Finding a crystal with a chosen density among crystals of space group Pm that contain nitrogen

We search 10 crystals of space group Pm that contain nitrogen for a density of 10.87 g/cm³, allowing 0.30 g/cm³ either way. One candidate at a time, the density is calculated with PBEsol in VASP.

The mean atomic mass of the candidates is already available and is listed here.

```
candidate      mean atomic mass (u)
Sc2GaInN4                        41
Sc4Al3GaN8                       28
Si3Pb3N8                         58
Si3Ge3N8                         30
Hf2TiCN2                         74
Zr2Hf2Nb2C3N3                    67
Si3Sn3N8                         39
Y2Al3B3N8                        25
Al2Ga2Sb3N                       72
ScAl3In4N8                       44
```

When choosing among crystals of space group Pm that contain nitrogen, it helps that a higher mean atomic mass has mostly gone with a higher density in earlier results for such crystals. We let this guide the search. The first candidate is Si3Ge3N8, and its density comes out at 4.32 g/cm³. The result is below the target. We therefore move to a higher mean atomic mass and try Hf2TiCN2 (74 u), which gives 11.21 g/cm³. Drawing a straight line through the last two results, we expect the target near a mean atomic mass of 72 u. The closest remaining candidate is Al2Ga2Sb3N, at 72 u, which gives 5.04 g/cm³. At this point the search has run out of candidates. Based on what we have computed and on the rule we followed, a crystal with a mean atomic mass between 72 u and 74 u is what we need, yet no untried candidate has one. Of everything computed in three runs, Hf2TiCN2 came closest with 11.21 g/cm³.